Crystals of three elements screened for a given longitudinal speed of sound

Which of 13 crystals of three elements has a longitudinal speed of sound of 8.578 km/s, within 0.200 km/s? Candidates were calculated one at a time with PET-MAD-S 1.6 in UPET 0.3.1. The table below lists the mean nearest-neighbour distance of each candidate, taken from earlier calculations.

```
candidate	structure	mean nearest-neighbour distance (Å)
Ta3NbC4	C2/m	2.224
Cd2SnS3	P2_1/m	2.739
AlIn5P6	P-4m2	2.513
Lu4SeS3	Pm-3m	2.717
NbV2C3	Immm	2.106
K4CdAs2	R-3m	2.994
Al4AsP3	R3m	2.380
Al2SbP	P-4m2	2.481
RuMoN2	R-3m	2.148
Ga3As2P	Imm2	2.395
CrWO6	P4/mmm	1.830
Sc5InN6	P2/m	2.239
WMoSi4	Cmme	2.581
```

The candidates were ordered using earlier results for crystals of three elements: in those, a larger mean nearest-neighbour distance mostly meant a lower longitudinal speed of sound.

The calculation for WMoSi4, taken first, gave 7.271 km/s. This was too low, so a crystal with a smaller mean nearest-neighbour distance came next: Al4AsP3, whose mean nearest-neighbour distance was 2.380 Å. It gave 7.110 km/s. With Al4AsP3, the result moved away from the target despite its mean nearest-neighbour distance. The rule of thumb did not hold here, and the search went on. Since the value fell short of the target, NbV2C3, with its smaller mean nearest-neighbour distance of 2.106 Å, was taken next, giving 8.245 km/s. Too low, so the search moved to a smaller mean nearest-neighbour distance, choosing CrWO6 at 1.830 Å. It gave 8.468 km/s. That result was within the tolerance, and the search among the crystals ended with this one.